### The band gap as a selection criterion for crystals of space group C2 that contain oxygen

Target: a band gap of 3.832 eV, within 0.100 eV, among 13 crystals of space group C2 that contain oxygen. Method: HSE06@PBE in GPAW 26.7.0, one candidate per run. Before these calculations, the crystal structures had been relaxed with PBE.

For every candidate, the mean atomic mass is known in advance:

\begin{tabular}{lr}
\hline
candidate & mean atomic mass (u) \\
\hline
Au2AsPO8 & 52.32 \\
YInSi2O7 & 33.81 \\
Sb2AsPO10 & 36.39 \\
Na6TaNbO16 & 27.82 \\
LaYSi2O7 & 36.00 \\
Li6TaNbO16 & 23.81 \\
LaLuNb2O8 & 52.31 \\
Si2CO6 & 18.24 \\
ZrSiO4 & 30.55 \\
HfAg2WO6 & 67.41 \\
Si3Ge2O10 & 25.97 \\
Ag3AuAs4O12 & 50.61 \\
K6TaNbO16 & 31.85 \\
\hline
\end{tabular}

Among crystals of space group C2 that contain oxygen, a higher mean atomic mass has mostly gone together with a smaller band gap in earlier results. The search uses this as a guide.

Candidate 1 is Si2CO6, giving 7.944 eV.

The result lies above the target, which points to a higher mean atomic mass. The next candidate is Au2AsPO8, with 52.32 u, and it gives 3.509 eV.

A straight line through the last two results puts the target at a mean atomic mass of about 49.84 u. Of the remaining candidates, Ag3AuAs4O12 comes nearest (50.61 u), and it gives 2.677 eV.

The rule of thumb fails for Ag3AuAs4O12, whose result moved away from the target. The mean atomic mass is not all that counts, and further candidates are tried. Because the last result falls short of the target, Sb2AsPO10 is taken next for its lower mean atomic mass of 36.39 u. Its result is 3.828 eV.

This crystal is the one that was looked for, so the search ends here.